Our target is a band gap of 3.480 eV for MgZnO2 (P3m1), with a tolerance of 0.004 eV. The setting we vary is the strain along [0001] under uniaxial stress, and each run uses HSE06@PBE in GPAW 26.7.0. The relaxation of the structures was carried out with PBE, before the calculations reported here. The workflow can run calculations only at -1.6, -0.8, 0, +0.8 and +1.6 %.

Our first setting is +1.6 %. The result is 3.417 eV. Since the first run already sat at one end of the range and fell short, the search can only continue in one direction. The next run uses +0.8 % and returns 3.441 eV. Drawing a straight line through the last two results, we expect the target near -0.50 %. We run the closest available setting, -0.8 %, and get 3.483 eV. The result is within the tolerance, which ends the search.